**Step by step: reaching a chosen volume per atom in Al3Ag (Cmmm) by changing the strain along [010] under uniaxial stress**

At which strain along [010] under uniaxial stress does the volume per atom of Al3Ag (Cmmm) reach 16.34 Å³, within 0.01 Å³? We answer this with calculations using PBEsol in Quantum ESPRESSO 7.5. Runs are available at -0.8, 0, +0.8 and +1.6 % and at no other settings.

We start at -0.8 % and get 16.20 Å³. It helps to recall that stretching a crystal usually gives it more volume. With the value too low, this points us toward +0.8 %, which gives 16.34 Å³. This is within the tolerance of the target, so the search ends here after two runs.